To determine at which biaxial strain in the (001) plane the strain normal to the plane of HfTiPb2O6 (Pmm2) comes to -1.469 % (within 0.200 %), we performed a series of PBE calculations with CP2K 2026.2. Runs can be carried out only at -1, -0.5, +0.5 and +1 %, with no intermediate settings.

Starting at -1 %, we obtain 2.344 %. So far the value is too high. It is known that a crystal that is stretched in a plane usually gets thinner across it, and the search therefore continues with -0.5 %, for which we obtain 1.101 %. From a straight line through the last two points, the target should lie at roughly +0.53 %. The run at +0.5 %, the nearest setting available, yields -0.864 %. The linear estimate based on the last two runs is about +0.81 %, and the closest setting that can be used, +1 %, gives -1.571 %. With this result inside the tolerance, the search stops, having taken four runs in total.

For completeness, every run discussed in this section is collected in the following table in chronological order.

| strain (%) | normal strain (%) |
|---|---|
| -1 | 2.344 |
| -0.5 | 1.101 |
| 0.5 | -0.864 |
| 1 | -1.571 |